# Selection from crystals that contain selenium by density

Among 9 crystals that contain selenium, a crystal with a density of 3.949 g/cm³ within 0.100 g/cm³ is sought. The candidates are calculated one after another with PET-OMat-S+D3(BJ) in UPET 0.3.1. The following table gives the mean atomic mass of every candidate, which is known in advance.

```json
[
  {"candidate": "WMoTe2Se2", "structure": "P3m1", "mean atomic mass (u)": 115},
  {"candidate": "Be4Se3S", "structure": "P-43m", "mean atomic mass (u)": 38},
  {"candidate": "Bi4TeSe5", "structure": "Cm", "mean atomic mass (u)": 136},
  {"candidate": "K2VAgSe4", "structure": "Fddd", "mean atomic mass (u)": 69},
  {"candidate": "TaCu3TeSe3", "structure": "R3m", "mean atomic mass (u)": 92},
  {"candidate": "Ga2TeSe", "structure": "R3m", "mean atomic mass (u)": 87},
  {"candidate": "AlGaInSe2S", "structure": "Cm", "mean atomic mass (u)": 67},
  {"candidate": "Bi2Sb2Te5Se", "structure": "Pm", "mean atomic mass (u)": 138},
  {"candidate": "GaSb3Te4Se2", "structure": "Pm", "mean atomic mass (u)": 110}
]
```

Earlier results indicate that, within crystals that contain selenium, the density mostly rises with the mean atomic mass: those with a higher mean atomic mass have a higher density. The search was directed on this basis.

A value of 6.522 g/cm³ is found for the first candidate, GaSb3Te4Se2.

The value is too high, and AlGaInSe2S, having a lower mean atomic mass of 67 u, is therefore examined. It gives 4.447 g/cm³.

This result is too high, so a crystal with a lower mean atomic mass is taken next: Be4Se3S, with a mean atomic mass of 38 u. It gives 3.965 g/cm³.

This crystal is therefore the one that was sought, and the search was concluded after three runs.